### Dependence of the volume per atom of WMo (P2/m) on biaxial strain in the (001) plane

At which biaxial strain in the (001) plane does the volume per atom of WMo (P2/m) equal 15.82 Å³, within 0.03 Å³? EAM calculations in LAMMPS 22 Jul 2025 are used to answer this. Runs are available at 0, +1, +2 and +3 % and at no intermediate or further settings.

The run at +1 % is the first and gives 15.99 Å³. Because stretching a crystal usually gives it more volume, a value that is too high indicates which side to search. The next setting was 0 %, and the result was 15.80 Å³. This is within the tolerance, so the search ends after two runs.